Among 13 crystals of space group I-4m2, the aim was to find one with a formation energy of -2.31 eV/atom within 0.09 eV/atom. The formation energy was calculated for one candidate at a time with PBE in Quantum ESPRESSO 7.5.

The volume per atom of each candidate, known from earlier calculations, is listed below.

\begin{tabular}{lr}
\hline
candidate & volume per atom (Å³) \\
\hline
In3SbP2 & 29.49 \\
CaMgTa2N4 & 11.17 \\
ZrHfTi2O8 & 12.48 \\
GeBiSbS4 & 24.42 \\
Si5Ge & 20.92 \\
MgHg2Te2Se & 34.02 \\
Cd3Se2S & 28.45 \\
YAl2Ga4AsN8 & 12.78 \\
TiWO4 & 11.17 \\
AlIn2Sb2P & 30.76 \\
Al3AsP2 & 21.72 \\
TiSnO4 & 13.05 \\
CsFeMoP2 & 23.18 \\
\hline
\end{tabular}

Among crystals of space group I-4m2, earlier results showed that the formation energy was mostly higher where the volume per atom was larger, and candidates were chosen accordingly.

The first candidate was ZrHfTi2O8, for which the formation energy came out as -3.20 eV/atom.

Since the value fell short of the target, the next candidate had a larger volume per atom. This was Si5Ge (20.92 Å³), which gave 0.01 eV/atom.

The straight line through the previous two results reached the target at a volume per atom of about 14.82 Å³. Among those left, TiSnO4 was nearest, at 13.05 Å³, and its result was -2.27 eV/atom.

This crystal was therefore the one sought, and the search ended.